Using PBE in VASP, we look for the thickness of a film with (010) faces at which PtIrSi2 (P2_1/m) reaches a density of states near the Fermi level of 0.431 states/eV per atom, allowing 0.001 states/eV per atom either way. The available settings are 3.6, 5.4, 7.2 and 8.9 Å, and no others can be run.

Our first run is at 8.9 Å, with a result of 0.429 states/eV per atom. The first run already used the setting at one end of the range, and the result came out too low. That leaves only the settings on one side, so the next run uses 5.4 Å, which gives 0.437 states/eV per atom. With 5.4 Å and 8.9 Å on either side of the target, 7.2 Å is the natural next step. It gives 0.431 states/eV per atom. This is close enough to the target of 0.431 states/eV per atom, which ends the search after three runs.